Searching sheets that contain niobium for a given density of states near the Fermi level

The density of states near the Fermi level is to be 0.8 states/eV per atom, within 0.1 states/eV per atom, for one of 8 sheets that contain niobium. Candidates are calculated singly with LDA, using Quantum ESPRESSO. The candidates and their mean nearest-neighbour distances, as found in earlier calculations, are given in the table.

```
candidate	form	mean nearest-neighbour distance (Å)
NbWMoS6	single layer	2.386
TiNbSe	2 layers	2.617
NbTe2	single layer	2.774
NbSe2	3 layers	2.570
NbS2	4 layers	2.449
NbSnSe2S2	single layer	2.497
NbTeSe	turned 180°, Se over a hollow	2.636
TaNbSe2S2	single layer	2.482
```

Among sheets that contain niobium, a larger mean nearest-neighbour distance has mostly gone with a higher density of states near the Fermi level in earlier results, and we use this to choose.

First, NbS2: 0.6 states/eV per atom.

Since the value falls short of the target, we choose a larger mean nearest-neighbour distance: NbSe2 (2.570 Å), which gives 0.9 states/eV per atom.

That matches the target within the tolerance, and the search is complete after two runs.